We determine, with PBEsol in VASP 6.6.1, the biaxial strain in the (001) plane at which Al3InO6 (Cm) attains a density of 4.759 g/cm³ to within 0.008 g/cm³. Calculations are available only at -1.6, -0.8, 0, +0.8 and +1.6 %.

The first run, at 0 %, gives 4.837 g/cm³.

The current value is too high, and stretching a crystal usually lowers its density. The search therefore moves to +1.6 %, with 4.754 g/cm³.

The result lies within tolerance, so the search stops after two runs.

Interpolation between the runs places exactly 4.759 g/cm³ at about +1.504 %.